For Al2O3 (R-3c), which share of Al replaced by Y brings the lattice parameter a to 5.04 Å, give or take 0.05 Å? We find out by running SOGGA in VASP. Keep in mind that the runs are limited to 0, 25, 50, 75 and 100 %.

At 0 %, the first result is 4.77 Å. We started at the edge of the range and landed too low. From here the search can only go one way, so we try 50 %. This gives 5.25 Å. The last two runs, joined by a straight line, point to roughly 28 %. We take 25 %, the nearest option, which gives 5.02 Å. This lands close enough to 5.04 Å, and we stop.